Finding a crystal with a set elastic constant C11 among crystals of two elements

This section searches 13 crystals of two elements for an elastic constant C11 of 125.44 GPa, within 10.00 GPa. Each candidate is calculated in turn with PBE in the unnamed plane-wave code.

Earlier calculations give the mean nearest-neighbour distance for every candidate. They are listed below.

| candidate | structure | mean nearest-neighbour distance (Å) |
|---|---|---|
| MgPb | R-3m | 3.1989 |
| Ge3P4 | P6_3/m | 2.3661 |
| Zr3N4 | Fd-3m | 2.1402 |
| TiPd | CsCl type | 2.7498 |
| InN | rock salt | 2.3533 |
| Sn3N4 | P6_3/m | 2.0515 |
| B6Sb | R-3m | 1.8176 |
| Sn3As4 | P6_3/m | 2.6749 |
| WN | wurtzite | 2.0022 |
| Ge3As4 | P-43m | 2.5059 |
| LuMg3 | Cu3Au type | 3.2599 |
| TiN | rock salt | 2.1234 |
| BaSe | rock salt | 3.3287 |

For crystals of two elements, earlier results link mean nearest-neighbour distance and elastic constant C11. A higher value of one mostly comes with a lower value of the other. The choice of candidates follows this.

A first calculation for LuMg3 yields an elastic constant C11 of 44.28 GPa. Too low a value calls for a smaller mean nearest-neighbour distance. The next candidate is MgPb, at 3.1989 Å. The result is 56.49 GPa. This is below the target. The next crystal is TiPd, whose mean nearest-neighbour distance of 2.7498 Å is smaller. It gives 122.87 GPa. The target of 125.44 GPa is reached within the tolerance. This crystal is the answer, found after three runs.